At which pressure does the lattice parameter a of MgAu (CsCl type) reach 3.13 Å, to within 0.01 Å? Calculations with AM05 in SIESTA are used to find out. Runs are possible at 0, 5, 10 and 15 GPa and at no other settings.

We begin at 0 GPa, which gives 3.26 Å. As things stand the result is too high. We know that pressure usually shortens the lattice parameters, and this points towards 5 GPa. That setting gives 3.21 Å. A linear estimate from the last two runs puts the target at roughly 13.0 GPa. We therefore run at 15 GPa, the closest available setting, and obtain 3.13 Å. The value lies inside the tolerance, so the search finishes with three runs.